### Search among crystals of two elements for a given volume per atom

This search looks for a volume per atom of 22.62 Å³, within 0.70 Å³, among 12 crystals of two elements. Each candidate is calculated in turn, using PBEsol+D3 in SIESTA. The mean atomic mass is already known for each candidate:

| candidate | mean atomic mass (u) |
|---|---|
| CO2 (C2/c) | 14.67 |
| InN (zinc blende) | 64.41 |
| CdSe (wurtzite) | 95.69 |
| InSe (P6_3/mmc) | 96.90 |
| MgS (P6_3mc) | 28.18 |
| InS (Pnnm) | 73.44 |
| InAs (wurtzite) | 94.87 |
| ZnO (zinc blende) | 40.69 |
| InTe (I4/mmm) | 121.21 |
| In2O3 (R-3c) | 55.53 |
| MgF2 (rutile) | 20.77 |
| SnS2 (CdI2 type) | 60.94 |

For crystals of two elements, earlier results link the two properties. Those with a higher mean atomic mass mostly have a larger volume per atom. The next candidate is chosen on this basis.

Candidate 1 is InN, with a result of 15.71 Å³. Too low. We pick a candidate with a higher mean atomic mass, InAs (94.87 u). The result is 28.18 Å³. A linear estimate from the last two results gives a mean atomic mass of about 81.29 u. The closest remaining candidate is InS, at 73.44 u. The result is 22.46 Å³. The search is complete. This is the crystal it was looking for.